The aim is to identify which of 11 sheets that contain lead has an energy above the bulk of 0.66 J/m² within 0.02 J/m². Candidates are calculated one after another with MACE-MPA-0+D3(BJ) in MACE.

The mean nearest-neighbour distance of each candidate, known from earlier calculations, is listed below.

| candidate | form | mean nearest-neighbour distance (Å) |
|---|---|---|
| ZrPbS2F2 | single layer | 2.464 |
| GePbAs2 | 2 layers | 2.593 |
| MgPbO2 | 4 layers | 2.098 |
| SnPbO2 | 3 layers | 2.279 |
| PbI2 | single layer | 3.258 |
| K2Pb3C3O9F2 | single layer | 1.706 |
| CdPbI4 | single layer | 3.075 |
| CdPbTe2 | 2 layers | 2.900 |
| PbO | 3 layers | 2.266 |
| SnPbI6 | 2 layers | 2.945 |
| MnPbI2Cl2 | 2 layers | 2.752 |

Earlier results for sheets that contain lead show that those with a larger mean nearest-neighbour distance mostly have a lower energy above the bulk. This is used to guide the choice of candidates. The calculation of ZrPbS2F2 is carried out first and gives 0.95 J/m². A larger mean nearest-neighbour distance is sought in the next candidate because the last result lies above the target. This leads to CdPbI4, with 3.075 Å, which gives 0.20 J/m². A linear estimate from the last two results places the target near a mean nearest-neighbour distance of 2.700 Å. The closest remaining candidate is MnPbI2Cl2, at 2.752 Å, which yields 0.23 J/m². A smaller mean nearest-neighbour distance is sought in the next candidate because the last result lies below the target. This leads to GePbAs2, with 2.593 Å, which gives 0.65 J/m². The search ends here, since this crystal reaches the target of 0.66 J/m² within the tolerance after four runs.